An electron affinity of 4.451 eV, within 0.090 eV, is sought among 10 films that contain sulfur. For this purpose, the candidates are calculated individually with Quantum ESPRESSO at the PBEsol level. For each candidate, the band gap has been obtained in earlier calculations. These values are collected in the table below.

```
candidate           crystal structure    film  band gap (eV)
ZnCd2SeS2(100)                  I-4m2   4.1 Å          1.932
LiGaS2(11-20)                    P3m1  15.2 Å          1.349
CsSO2F(010)                      Pnma   9.5 Å          4.047
ZnSiS3(010)                        Cc  16.7 Å          1.690
MnHgSeS(11-20)                   P3m1   8.3 Å          0.243
InTlS2(11-20)                    R-3m   5.8 Å          0.850
Na2SO4(010)                      Fddd   4.9 Å          4.557
Cu2SiSeS2(010)                   Imm2  22.0 Å          0.317
Zn2Cd3Se2S3(11-20)                R3m   4.1 Å          2.171
ZnHgSeS(11-20)                    R3m  12.2 Å          0.903
```

In earlier results for films that contain sulfur, the band gap and the electron affinity mostly change in opposite directions. This relation, limited to films that contain sulfur, served as a guide in the search. The search is started with ZnHgSeS(11-20), which gives 4.732 eV. A crystal with a larger band gap is required because the result lies above the target. LiGaS2(11-20), with a band gap of 1.349 eV, is calculated next and gives 4.434 eV. As this value lies within the tolerance of the target, the search among the crystals was concluded with this candidate.